The question here is at which biaxial strain in the (001) plane the density of SmMn2Si2 (I4/mmm) reaches 6.475 g/cm³, within 0.020 g/cm³. Calculations with MACE-MPA-0 in MACE are used to answer it. Calculations are available only at the following settings: -3, -2, -1 and 0 %.

A first calculation at 0 % yields 6.445 g/cm³.

With the result too low, we can rely on a simple physical fact: stretching a crystal usually lowers its density. The setting that this suggests next is -2 %, and it gives 6.611 g/cm³.

The target lies between the results at -2 % and 0 %, so we try -1 %, which lies between them. It gives 6.527 g/cm³.

No available setting reaches the target of 6.475 g/cm³ within the tolerance. The neighbouring settings -1 % and 0 % give results on either side of the target, but both fall outside it. The closest is 0 %, with 6.445 g/cm³. A straight line between the two results would reach the target at about -0.4 %.